Which of 14 crystals with the antifluorite structure has a lattice thermal conductivity at 300 K of 11.6 W/(m K), to within 0.5 W/(m K)? To answer this, candidates are calculated one after another with PET-MAD-S 1.6, using UPET 0.3.1. The table below gives the known mean atomic mass for every candidate.

| candidate | mean atomic mass (u) |
|---|---|
| K2S | 36.75 |
| Li2Se | 30.95 |
| Na2O | 20.66 |
| Rb2Se | 83.30 |
| Na2S | 26.01 |
| Li2S | 15.31 |
| Ca2Si | 36.08 |
| Li2O | 9.96 |
| Sr2Si | 67.78 |
| Li2Te | 47.16 |
| Na2Te | 57.86 |
| Na2Se | 41.65 |
| Rb2Te | 99.51 |
| Mg2Si | 25.56 |

The choice among the candidates draws on earlier results for crystals with the antifluorite structure, in which those with a higher mean atomic mass mostly have a lower lattice thermal conductivity at 300 K. The first candidate is Li2S, whose lattice thermal conductivity at 300 K comes out as 14.1 W/(m K). The last result is too high, so a crystal with a higher mean atomic mass was taken next: Mg2Si, with a mean atomic mass of 25.56 u. It gave 11.3 W/(m K). As this agrees with the target of 11.6 W/(m K), the crystal in question is the one sought, found after two runs.